## Screening of crystals of three elements for a target minimum direct gap

The target is a minimum direct gap of 1.466 eV, with a tolerance of 0.200 eV, and the candidates are 13 crystals of three elements. Their minimum direct gap is calculated individually with r2SCAN in GPAW. The crystal structures had previously been relaxed with PBEsol.

For all candidates the mean atomic mass is available in advance. It is listed below.

| candidate | structure | mean atomic mass (u) |
|---|---|---|
| NaGaTe2 | I-42d | 87 |
| AlInO3 | R-3c | 38 |
| KAsF6 | R-3m | 29 |
| LaH2F | P6/mmm | 40 |
| K2MoO4 | spinel | 34 |
| GeSn3Te4 | R3m | 117 |
| Cs4SeS4 | P-43m | 82 |
| AgAu2N | P4/mmm | 129 |
| TaAlO4 | C2/c | 45 |
| LiAuCl2 | P4/mmm | 69 |
| ZnHgSe2 | P6_3mc | 106 |
| HfSi2O6 | C2 | 37 |
| MgSnSe2 | R-3m | 75 |

Among crystals of three elements, a higher mean atomic mass has mostly gone with a smaller minimum direct gap in earlier results, and the choice is made accordingly.

The first calculation, for TaAlO4, yields a minimum direct gap of 3.838 eV. Being above the target, the result points to a crystal with a higher mean atomic mass. For NaGaTe2, with 87 u, the calculation gives 2.015 eV. The last two results, connected by a straight line, point to a mean atomic mass of about 100 u. The next candidate is therefore ZnHgSe2, whose mean atomic mass of 106 u is closest. Its result is 0.335 eV. No match was found. The mean atomic mass of the wanted crystal should fall between 87 u and 106 u, judging by the results so far and the guiding rule, and no candidate left untried lies in that interval. Among the crystals computed in three runs, NaGaTe2 came closest, with 2.015 eV.